The question is which of 14 crystals of space group P4/mmm has a Debye temperature of 213 K, within 30 K. The Debye temperature is calculated for one candidate at a time with PBEsol in VASP.

Listed below is the mean nearest-neighbour distance of every candidate, as obtained in earlier calculations.

```
candidate    mean nearest-neighbour distance (Å)
Rb4KNaAu2O2                                2.769
CsSnI2Cl                                   3.163
CoPt                                       2.622
ZrZn2Ga                                    2.802
SrCaTe2                                    3.234
SrCa2SbN                                   2.649
Ti3Rh2Mo                                   2.647
ZnAlRh2                                    2.573
TiAlN2                                     2.064
CuAgPt2                                    2.716
Sc2AlBN4                                   1.970
AlRu2Mo3                                   2.695
ScTiRu2                                    2.686
TiNbH4                                     1.912
```

In earlier results for crystals of space group P4/mmm, the Debye temperature is mostly lower where the mean nearest-neighbour distance is larger. This is used to choose the next candidate.

1. For TiAlN2, the first candidate, the Debye temperature comes out as 1020 K.
2. The value lies above the target, so the search turns to a larger mean nearest-neighbour distance and takes SrCaTe2, at 3.234 Å. This gives 227 K.

Thus the crystal being looked for is found after two runs.